# Data on ZnCdTe2 (P3m1): mean nearest-neighbour distance versus pressure

This section follows a search for the pressure that brings the mean nearest-neighbour distance of ZnCdTe2 (P3m1) to 2.647 Å, with a tolerance of 0.004 Å, based on PBEsol runs in GPAW. Runs are available at 0, 1.5, 3 and 6 GPa and at no other settings, which means the setting in question can only be one of these.

The first run, at 0 GPa, gives 2.673 Å.
It is known that pressure usually brings the atoms closer together. With the current value too high, this pointed the search toward 3 GPa, and the run there gave 2.624 Å.
A straight line through the last two runs reaches the target at about 1.6 GPa, so the nearest available setting, 1.5 GPa, is taken next and gives 2.647 Å.
That is close enough to 2.647 Å to fall within the tolerance, and no further runs were needed.